We ask at which pressure the density of ZrO2 (P4_2/nmc) reaches 6.24 g/cm³, within 0.03 g/cm³, and answer with SCAN+rVV10 calculations in VASP 6.6.1. The answer has to come from a fixed set of settings, because runs are possible only at 0, 5, 10, 15 and 20 GPa.

We begin at 20 GPa, which gives 6.62 g/cm³. The last value is too high, and pressure raises the density. So we step to 15 GPa, where the calculation returns 6.51 g/cm³. If we draw a straight line through the last two results, it hits the target near 2.7 GPa. At 5 GPa, the nearest setting, we obtain 6.24 g/cm³. This is within the tolerance, so the search stops here.